**Searching crystals that contain sulfur for a target maximum zone-centre phonon frequency without LO shift**

Using PET-OMAD-S+D3(BJ) in UPET, candidates from 11 crystals that contain sulfur are calculated one after the other until one has a maximum zone-centre phonon frequency without LO shift within 10.00 cm⁻¹ of 643.86 cm⁻¹.

Candidates and their known mean atomic mass:

| candidate | mean atomic mass (u) |
|---|---|
| InAs3Se3S3 (R3m) | 67.3 |
| Mo4Te3Se2S3 (Pm) | 85.1 |
| Al3Se2S (Cm) | 45.2 |
| Mo4Te5S3 (Pm) | 93.2 |
| GaBiSO6 (P312) | 45.2 |
| Al2Cu2SeS3 (C2) | 44.5 |
| Hf2SN2 (P-3m1) | 83.4 |
| H4CSN2 (Pnma) | 9.5 |
| MgHfS3 (P4mm) | 59.8 |
| MoSeS (P-6m2) | 69.0 |
| K2Al2Se3S (P3m1) | 50.1 |

Previous data on crystals that contain sulfur link a higher mean atomic mass to a lower maximum zone-centre phonon frequency without LO shift in most cases, and that steers which candidate comes next.

MgHfS3 is calculated first and gives 414.11 cm⁻¹. The result lies below the target, so the search moves to a lower mean atomic mass. K2Al2Se3S, at 50.1 u, gives 638.45 cm⁻¹. Close enough to 643.86 cm⁻¹. This crystal is the one, found after two runs.